We looked for a crystal with a Debye temperature of 218 K, give or take 20 K, among 12 crystals of space group P-6m2. Candidates were calculated one by one with PET-OMAD-S in UPET.

The volume per atom of every candidate is already known from earlier calculations:

```
candidate  volume per atom (Å³)
BaLiAs                    26.31
Cu2BiSb                   19.77
ZrTiC2                    11.26
Sn2SbI                    32.69
W2SiC                     12.34
TiAlMoC                   13.17
Ta3MoN4                   10.45
MgTiIn2N4                 13.19
VMo3N4                     9.50
Nb2SiC                    13.57
HfTaC2                    11.50
NbIr6Mo                   14.39
```

Since earlier results for crystals of space group P-6m2 show a larger volume per atom mostly going with a lower Debye temperature, the search follows that pattern when choosing candidates.

We start with VMo3N4, which gives 674 K. The result is above the target, so the next candidate should have a larger volume per atom. Sn2SbI, with 32.69 Å³, comes out at 167 K. Too low. We move to a smaller volume per atom and try BaLiAs (26.31 Å³), which gives 234 K. This is the crystal the search was after, found after three runs.